The minimum direct gap of ZnS (zinc blende) and the pressure needed to hit the target

The question was what pressure brings the minimum direct gap of ZnS (zinc blende) to 2.345 eV, give or take 0.020 eV. I searched for the answer with PBEsol in Quantum ESPRESSO 7.5. I can't choose the setting freely. The runs can be done at 0, 2.5, 5, 7.5 and 10 GPa and at no other values.

Starting at 2.5 GPa, I got a value of 2.220 eV. The result fell short of the target. I needed a second point to find the direction, so I tried 5 GPa. That gave 2.334 eV. That falls within the tolerance, so I did not need further runs. It took two runs in all.